# Identifying a crystal with the required longitudinal speed of sound among crystals of space group I-4

Among 11 crystals of space group I-4, which one has a longitudinal speed of sound of 5.79 km/s, to within 0.10 km/s? Candidates are calculated one after the other with LDA in CP2K 2026.2.

Values of the mean nearest-neighbour distance from earlier calculations are available for each candidate and are shown in the table below.

| candidate | mean nearest-neighbour distance (Å) |
|---|---|
| Ga4Sb2AsP | 2.43 |
| BSbO4 | 1.54 |
| Zn2SiGeP4 | 2.27 |
| Si4GeSnC2 | 2.05 |
| BPS4 | 1.94 |
| BAsO4 | 1.50 |
| AlGaAg2Se4 | 2.44 |
| In4Sb2AsP | 2.62 |
| ZnCdSn2Sb4 | 2.68 |
| BPO4 | 1.47 |
| YInAg2Se4 | 2.60 |

Earlier results for crystals of space group I-4 show that those with a larger mean nearest-neighbour distance mostly have a lower longitudinal speed of sound. This relation is used to guide the choice of candidates.

1. For ZnCdSn2Sb4, the first crystal considered, the calculation gives 3.67 km/s.
2. Being below the target, this result points to a crystal with a smaller mean nearest-neighbour distance. BPS4, whose mean nearest-neighbour distance is 1.94 Å, gives 5.75 km/s.

This is the crystal that was sought, and the search concludes here.